**Pressure needed to reach a target mean nearest-neighbour distance in HfTiPb2O6 (I4mm)**

We look for the pressure at which the mean nearest-neighbour distance of HfTiPb2O6 (I4mm) equals 2.1033 Å, allowing a tolerance of 0.0003 Å. The answer comes from calculations with rev-vdW-DF2 in CP2K. Keep in mind that runs exist only for 0, 2.5, 5 and 7.5 GPa, so the answer must be one of these settings.

We begin at 0 GPa, where the calculation gives 2.0928 Å. Run one used an extreme setting and fell short of the target. With only one direction left to try, 5 GPa came next and gave 2.1025 Å.

The last step went the right way but not far enough, so the next run goes further, to 7.5 GPa. It gives 2.1033 Å. The value of 2.1033 Å at 7.5 GPa meets the target of 2.1033 Å, so the search is complete after three runs.